We search 9 films with (010) faces for an ionisation energy of 5.2 eV, within 0.1 eV. Each candidate needs its own calculation. These use r2SCAN in VASP 6.6.1. The structures used here come from an earlier relaxation with LDA. The band gap of each candidate was calculated earlier. The next table gives these values.

```
candidate,crystal structure,film,band gap (eV)
In3As2P(010),Imm2,19.0 Å,1.0
GaAlAs2(010),Cm,9.9 Å,1.7
Sc2AlIn3N6(010),C2/m,9.5 Å,0.9
Ta2O5(010),Cmmm,19.3 Å,1.4
ZnCd2Hg3Te6(010),Cm,6.7 Å,1.8
BiSeI(010),Pnma,8.4 Å,2.0
MgZn2S3(010),–,"12 Å, S at the surface",3.3
GaIn2AsP2(010),Imm2,12.2 Å,1.4
GaAl3As4(010),Cm,6.0 Å,1.2
```

We know something about films with (010) faces from earlier results. Their band gap and ionisation energy mostly rise together. So a candidate with a larger band gap likely has a higher ionisation energy.

The first calculation is for GaAl3As4(010). It gives 5.7 eV. The result is above the target. The next candidate should have a smaller band gap. We take Sc2AlIn3N6(010), whose band gap is 0.9 eV. It gives 4.1 eV. Draw a straight line through the last two points. It meets the target at a band gap of about 1.1 eV. We take In3As2P(010), with 1.0 eV, which gives 5.1 eV. This is the crystal we were looking for. The search stops here.